Determination of the biaxial strain in the (100) plane giving a set strain normal to the plane for FeCoNiPd (Pmmm)

The biaxial strain in the (100) plane is sought at which the strain normal to the plane of FeCoNiPd (Pmmm) comes to 1.89 %, within 0.40 %. The strain normal to the plane is calculated with PBEsol in GPAW 26.7.0. Restriction: the setting is limited to -3, -1.5, +1.5 and +3 %.

At +3 %, the first run gives -3.77 %.

The value is too low. Given that a crystal that is stretched in a plane usually gets thinner across it, the appropriate next setting is -1.5 %. The run with -1.5 % gives 1.80 %.

The target is 1.89 %, and this result is within the tolerance. Total: two runs.